We look for the strain along [100] under uniaxial stress that brings the minimum direct gap of Pb2O3 (Cmcm) to 1.092 eV within 0.020 eV, calculating with PBEsol in VASP 6.6.1. Within this protocol, a run can be made at each of -2, -1, 0, +1 and +2 %, and at no setting outside this list.

At 0 %, the starting point, the calculation gives 1.046 eV. Since the result is too low and the direction of change is not yet known, a second setting, +1 %, is tested. It gives 0.962 eV. A straight line through the last two runs reaches the target at about -0.5 %. The nearest available setting is -1 %, which gives 1.130 eV. The target of 1.092 eV lies between the results for -1 % and 0 %, which are neighbouring settings, but neither result is within the tolerance. The closest is -1 %, with 1.130 eV. A straight line between the two results reaches the target at about -0.5 %.